# Pressure as a control on the band gap of MgSn5O6 (Pm)

The study seeks the pressure at which MgSn5O6 (Pm) has a band gap of 0.559 eV, within 0.040 eV. We run TPSS in VASP to find it. The structures come from a prior relaxation with r2SCAN+D3(BJ). Runs are available at 0, 2.5, 5 and 7.5 GPa and at no other setting.

The search begins at 0 GPa, which gives 0.933 eV. The opening run at the edge of the range returns a value above the target. That leaves settings on one side only, and 5 GPa comes next, with a result of 0.485 eV. The target lies between the results at 0 GPa and 5 GPa, so we run at 2.5 GPa, between them. It gives 0.687 eV. The search ends without a suitable setting. The target of 0.559 eV lies between the results for 2.5 GPa and 5 GPa, which are neighbours, but neither falls within the tolerance. The closest is 5 GPa, with 0.485 eV, and a straight line between the two results reaches the target at about 4.1 GPa.